# The band gap of ScN (rock salt) as a function of share of Sc replaced by Al

At which share of Sc replaced by Al does the band gap of ScN (rock salt) reach 2.19 eV, within 0.20 eV? This is answered here by calculations with PBE in FLEUR. For reference, the available settings are 0, 25, 50, 75 and 100 %, and no others.

A first run is made at 0 %. The result is 0.00 eV.

Since the first run already used the outermost setting and fell short, only one side of the range is left to try. With 25 %, the value comes out at 0.44 eV.

Continuing in the same direction, the next run is at 50 %, with a result of 0.75 eV.

Since the change was in the right direction but too small, we continue to 100 %, which yields 4.44 eV.

From the last two runs, a linear estimate gives roughly 70 %. The next run is at 75 %, the nearest available setting, with a result of 2.11 eV.

That is close enough to the target of 2.19 eV, and the search stops here.